Calculations with PBEsol in VASP 6.6.1 serve to establish the biaxial strain in the (0001) plane at which ZrHfCN (R3m) attains a density of 10.53 g/cm³, within 0.02 g/cm³. The available runs are restricted to the settings -2.4, -1.6, -0.8 and 0 %.

Starting at −0.8 %, the calculation returns 10.31 g/cm³. As the current value is too low and stretching a crystal usually lowers its density, the search moves to −2.4 %. The result there is 10.54 g/cm³. The result agrees with the target of 10.53 g/cm³ within the tolerance, so no further run is needed.